## Pressure and the volume per atom of CaHfO3 (cubic perovskite)

For CaHfO3 (cubic perovskite), the pressure is sought at which the volume per atom equals 13.499 Å³, with a tolerance of 0.030 Å³. The values are obtained from calculations with SevenNet-l3i5 in SevenNet 0.13.0. Calculations can be performed only at the following settings: 0, 2, 4, 6 and 8 GPa.

At 8 GPa, the first run produces a value of 13.240 Å³. The result so far is too low. The relation that pressure lowers the volume per atom determines the side on which the search continues, and the calculation at 4 GPa yields 13.518 Å³. With this result the target of 13.499 Å³ is met within the tolerance, and the search is complete. Interpolation between the runs places the exact value of 13.499 Å³ at about 4.27 GPa.